We search 16 crystals that contain zinc for a crystal whose shear modulus is 29 GPa to within 1 GPa. Each candidate is calculated separately with SevenNet-0, using SevenNet. The mean nearest-neighbour distance of each candidate is known from earlier calculations and is listed in the table below.

| candidate | mean nearest-neighbour distance (Å) |
|---|---|
| Ba4ZnCdSn2 (R-3m) | 3.615 |
| ZnCd2HgS4 (Cm) | 2.462 |
| MgZnGeSnO6 (R3) | 1.975 |
| Zn11Cd (Pmm2) | 2.733 |
| Mg2Zn5CdO8 (R3m) | 2.009 |
| MgZnCd3Te5 (R3m) | 2.795 |
| MnZnCo2F8 (Pm) | 2.067 |
| MgZnSe2 (P4/mmm) | 2.725 |
| ZnTe (wurtzite) | 2.677 |
| MgZnIn4N4F4 (F-43m) | 2.070 |
| HfZn2 (cubic Laves) | 2.751 |
| Zn4S3O (P-43m) | 2.177 |
| MnZn (CsCl type) | 2.607 |
| LiZnPO4 (Pnma) | 1.709 |
| ZnCuO2 (F-43m) | 1.976 |
| Zn2CdGeSn2O8 (C2/m) | 2.096 |

For crystals that contain zinc, earlier results suggest that the shear modulus is mostly lower where the mean nearest-neighbour distance is larger. We use this as a guide. Starting with Mg2Zn5CdO8, we obtain 35 GPa. This is too high, so we move to a crystal with a larger mean nearest-neighbour distance: Zn4S3O, with 2.177 Å. It gives 29 GPa. With this result inside the tolerance, the search stops here, after two runs.